Calculations with PBE, performed in VASP 6.6.1, are used to determine the biaxial strain in the (001) plane at which Cd7Te4Se2S (Cm) attains a mean nearest-neighbour distance of 2.7108 Å, within 0.0009 Å. Runs are restricted to the settings -1.6, -0.8, 0, +0.8 and +1.6 %.

The first run, at -0.8 %, gives 2.7019 Å. At this stage the result was too low. It is known that stretching a crystal usually moves its atoms apart. Accordingly, the search moved to 0 %, where the calculated value was 2.7065 Å. The straight line through the two most recent points crosses the target at about +0.75 %. A run at +0.8 %, the nearest available setting, gives 2.7112 Å. As this is within the tolerance of the target value, no further runs were made. The search required three runs.